MgO (rock salt): choosing the thickness of a film with (001) faces to reach a given electron affinity

At what thickness of a film with (001) faces does the electron affinity of MgO (rock salt) come to 1.26 eV, within 0.02 eV? Calculations with PBE in SIESTA provide the answer. I could run the calculations only at the following settings: 4.2, 8.5, 12.7 and 17 Å.

I began at 8.5 Å, which gave 1.36 eV. Too high a value and no indication of direction led to a second run, at 4.2 Å, which yielded 1.58 eV.

The change went the wrong way. A run at 12.7 Å, in the opposite direction, gave 1.27 eV. This is within the tolerance, so the search ended there after three runs.